Searching crystals of space group Pmmn for a wanted mean nearest-neighbour distance

Which of these 11 crystals of space group Pmmn has a mean nearest-neighbour distance of 2.5350 Å, within 0.0300 Å? I calculated the mean nearest-neighbour distance one candidate at a time with SevenNet-l3i5 in SevenNet. The mean atomic mass is already known for each candidate:

```
candidate  mean atomic mass (u)
NiPd                         83
Cu3Sn                        77
NaTa3O8                      58
Ta2O5                        63
FeNi3                        58
KTa3O8                       59
Ni3Pd                        71
LiTa3O8                      56
HfTiN2                       64
NiPt                        127
Nb2O5                        38
```

Among crystals of space group Pmmn, a higher mean atomic mass has mostly gone with a larger mean nearest-neighbour distance in earlier results, so the search uses that as a guide.

1. Starting with HfTiN2, the calculated mean nearest-neighbour distance is 2.1975 Å.
2. Too low. Going to a higher mean atomic mass, I picked NiPd (83 u), which gives 2.5225 Å.

This crystal fits the target of 2.5350 Å. The search ends here.